**In2NiAgPd (P3m1): the biaxial strain in the (0001) plane required for a prescribed strain normal to the plane**

To determine at which biaxial strain in the (0001) plane the strain normal to the plane of In2NiAgPd (P3m1) comes to −0.54 % (within 0.10 %), we performed a series of PBEsol calculations with VASP. Runs can be carried out only at -1.5, -0.75, +0.75 and +1.5 %, with no intermediate settings.

The search starts at +1.5 % with a result of −0.94 %.

So far the value is too low. It is known that a crystal that is stretched in a plane usually gets thinner across it, and the search therefore continues with +0.75 %, for which we obtain −0.50 %. This agrees with the target of −0.54 % within the tolerance, and the search therefore ends here.